Among 11 crystals of space group P2_1, I searched for one whose effective electron mass equals 0.9 mₑ to within 0.1 mₑ, using PBE calculations in CP2K, one candidate at a time.

The band gap of each candidate is known from earlier calculations and is listed below.

| candidate | band gap (eV) |
|---|---|
| SnCO4 | 1.7 |
| NbAlO4 | 3.3 |
| SiAsPO7 | 2.7 |
| ZrHfO4 | 3.7 |
| Hf2AsBrO2 | 1.2 |
| Ca2YInTe5 | 0.8 |
| MgZnSi2P4 | 1.6 |
| YAlInN3 | 2.0 |
| LuTaO4 | 3.3 |
| SiPbO4 | 0.9 |
| ZrTiO4 | 2.6 |

For crystals of space group P2_1, earlier calculations show that the effective electron mass mostly rises with the band gap: a larger band gap usually comes with a larger effective electron mass. This guided my choice.

The effective electron mass of SiPbO4, the first candidate, is 0.6 mₑ.

The value is below the target. Moving to a larger band gap, I calculated Hf2AsBrO2, whose band gap is 1.2 eV, and found 0.9 mₑ.

The search therefore ends here, with this crystal as the one sought.